Using GPAW with PBEsol, I searched for the share of Si replaced by Cd at which the density of states near the Fermi level of CoSi2 (fluorite) comes to 0.37 states/eV per atom, within 0.01 states/eV per atom. The crystal structures were relaxed with r2SCAN beforehand. The runs are limited to the following settings: 0, 6.25, 12.5 and 25 %.

First run at 12.5 %: 0.48 states/eV per atom. That's too high, and one run doesn't show which way to go, so the next is at 6.25 %. It gives 0.44 states/eV per atom. That moved toward the target but fell short. The next run, at 0 %, gives 0.37 states/eV per atom. This one is inside the tolerance, and the search ends with three runs.